Screening crystals of two elements by lattice thermal conductivity at 300 K

This entry searches 11 crystals of two elements for one whose lattice thermal conductivity at 300 K is 32 W/(m K) to within 2 W/(m K). Candidates are calculated one after another with PBEsol, using GPAW 26.7.0. The table below lists the Debye temperature for each candidate, taken from earlier calculations.

| candidate | structure | elastic Debye temperature (K) |
|---|---|---|
| CdSe | zinc blende | 185 |
| SrO | rock salt | 439 |
| GeO2 | rutile | 732 |
| Si7Ge | P-4m2 | 565 |
| CdS | zinc blende | 221 |
| Si7Sn | P-4m2 | 495 |
| Si2Sn | I-4m2 | 377 |
| FeSi | P2_13 | 712 |
| CaS | rock salt | 463 |
| SiC7 | P-43m | 1721 |
| ZnSe | wurtzite | 271 |

Earlier results for crystals of two elements point to a tendency for the lattice thermal conductivity at 300 K to be higher when the Debye temperature is higher, and the search makes use of this.

Starting with CdSe, the calculation gives 9 W/(m K). That is too low, so a crystal with a higher Debye temperature is chosen next: ZnSe, whose Debye temperature is 271 K. It gives 17 W/(m K). To bring the result up, a crystal with a higher Debye temperature is needed, and Si2Sn, with a Debye temperature of 377 K, gives 32 W/(m K). This result lies within the tolerance, and the crystal is the one sought.